# Which of the crystals that contain oxygen has the wanted minimum direct gap

This search looks among 16 crystals that contain oxygen for a minimum direct gap of 1.13 eV, within 0.20 eV, calculating one candidate at a time with PBE+D3 in GPAW 26.7.0.

For the candidates, earlier calculations provide the volume per atom listed here.

| candidate | volume per atom (Å³) |
|---|---|
| CsAgO (Cmcm) | 30.8 |
| SiO2 (C2/c) | 14.3 |
| SiP2O7 (P6_3/m) | 11.9 |
| Li2O (antifluorite) | 8.1 |
| GeO2 (rutile) | 9.7 |
| SrCeO3 (P3m1) | 15.4 |
| CO2 (P6_222) | 8.2 |
| CsAuO (Cmcm) | 31.5 |
| SiO2 (rutile) | 8.1 |
| Mg3ZnO4 (Pmmm) | 9.5 |
| KBrO3 (R3m) | 17.6 |
| Cu2O (R-3m) | 20.0 |
| SnO2 (I4_1/amd) | 13.9 |
| SiO2 (P6_222) | 14.1 |
| LiHO (R3m) | 7.7 |
| LiHO (P4/nmm) | 8.7 |

Earlier results for crystals that contain oxygen show that those with a larger volume per atom mostly have a smaller minimum direct gap, and this guides the choice.

First, LiHO (P4/nmm) is calculated, giving 4.25 eV.

Cu2O follows, as its volume per atom of 20.0 Å³ is larger and the last result was too high. The result is 1.04 eV.

This matches the target of 1.13 eV within the tolerance, and after two runs the crystal sought has been found.